Finding the biaxial strain in the (001) plane that gives MgTaNbO6 (P4_2nm) a specified minimum direct gap

The task is to find the biaxial strain in the (001) plane at which the minimum direct gap of MgTaNbO6 (P4_2nm) reaches 2.402 eV, within 0.007 eV. This is answered by calculations with LDA in GPAW 26.7.0. Prior to the calculations, each crystal structure had been relaxed with PBEsol. A run may be performed at each of the settings 0, +0.75, +1.5 and +2.25 %, but at no other setting.

The initial calculation at 0 % yields 2.517 eV. The first run, at the extreme setting, gave a value that was too high, which leaves only one direction open. The run at +1.5 % comes next and yields 2.419 eV.

The last step was in the right direction but not large enough, and the next run, at +2.25 %, gives 2.382 eV. No available setting meets the target of 2.402 eV. The neighbouring settings +1.5 % and +2.25 % bracket it, yet both results fall outside the tolerance. The nearest is +1.5 %, at 2.419 eV, and linear interpolation between the two places the target at about +1.84 %.